The aim of this part of the work was to locate the biaxial strain in the (110) plane for which the mean nearest-neighbour distance of Ba2TiSnO6 (P4/mmm) equals 2.159 Å within a tolerance of 0.001 Å. The calculations were carried out with PBEsol in VASP. Since runs are possible only at -2.25, -1.5, -0.75 and 0 %, the answer is restricted to these values.

The search started from 0 %, which gives a value of 2.166 Å. It is known that stretching a crystal usually moves its atoms apart. As the current result was too high, this pointed to −1.5 % as the next setting, and the run there gave 2.151 Å.

A straight line through the last two results reaches the target at about −0.70 %. The nearest available setting is −0.75 %, which gives 2.159 Å. This is close enough to the target of 2.159 Å to fall within the tolerance, which ended the search.